The mean nearest-neighbour distance of Pt (fcc) was to be brought to 2.751 Å, within 0.001 Å, by choice of the thickness of a film with (001) faces. The runs used r2SCAN in GPAW 26.7.0. No runs were possible between or beyond the listed settings, which were 3.9, 5.9, 7.8 and 9.8 Å.

A first run at 3.9 Å gave 2.727 Å.

After the first run at an extreme setting gave a value that was too low, the search was limited to settings on one side. The result for 5.9 Å was 2.751 Å. This was within the tolerance, and the search ended after two runs.